To find a crystal with a density of states near the Fermi level of 0.27 states/eV per atom (within 0.01 states/eV per atom) among 8 crystals that contain nitrogen, I ran r2SCAN+rVV10 calculations in VASP, one candidate after another. For the geometries, I used structures that had been relaxed with PBE+D3(BJ) beforehand. The table below lists each candidate together with its mean atomic mass, known beforehand.

| candidate | structure | mean atomic mass (u) |
|---|---|---|
| ScB3N4 | Pmm2 | 16.7 |
| WMoN2Cl2 | P-6m2 | 63.1 |
| AlB3AsN3 | P3m1 | 22.0 |
| Al2B2PN3 | P3m1 | 18.6 |
| AlInB2N4 | P3m1 | 27.4 |
| AlBAsN | Pmm2 | 31.7 |
| Ga2B2PN3 | P3m1 | 29.3 |
| In2B2PN3 | P3m1 | 40.5 |

Within crystals that contain nitrogen, earlier results point to a higher density of states near the Fermi level for those with a higher mean atomic mass in most cases, so I used that as a guide.

The first candidate was Al2B2PN3, with a density of states near the Fermi level of 0.21 states/eV per atom. That is too low, so the next candidate had a higher mean atomic mass: AlB3AsN3, at 22.0 u. It gave 0.11 states/eV per atom. AlB3AsN3 went the wrong way, contrary to the rule of thumb, which shows that the mean atomic mass is not the whole story. Since the result is below the target, I picked AlBAsN, whose mean atomic mass is higher, at 31.7 u. It came out at 0.19 states/eV per atom. A linear estimate based on the last two runs points to a mean atomic mass of about 41.4 u, so I took In2B2PN3, whose mean atomic mass of 40.5 u is the nearest remaining. It gave 0.26 states/eV per atom. So this is the crystal in question, and the search ended after four runs.